## The electron affinity of GeC (wurtzite) as a function of thickness of a hydrogen-capped film with (10-10) faces

At which thickness of a hydrogen-capped film with (10-10) faces does GeC (wurtzite) reach an electron affinity of 1.846 eV, within 0.010 eV? We answer this with LDA calculations in SIESTA. All crystal structures used here come from an earlier relaxation with PBEsol. Any run has to use one of 5.6, 8.4, 11.2 and 14 Å.

First, at 5.6 Å: 1.636 eV.

Since the opening run used a limiting setting and its value was too low, only one side is left to try. Running 11.2 Å next gives 1.845 eV. The target of 1.846 eV is thus met within the tolerance after two runs.